Runs in VASP with r2SCAN are used to find the biaxial strain in the (10-10) plane at which the volume per atom of W2C (P-31m) comes to 12.350 Å³, to within 0.030 Å³. No setting other than -1.2, 0, +1.2 and +2.4 % can be run.

First run at 0 %: the result is 12.522 Å³. -1.2 % is tried next because the value so far is too high and stretching a crystal usually gives it more volume. The result is 12.358 Å³. The result is within the tolerance. The search is complete after two runs.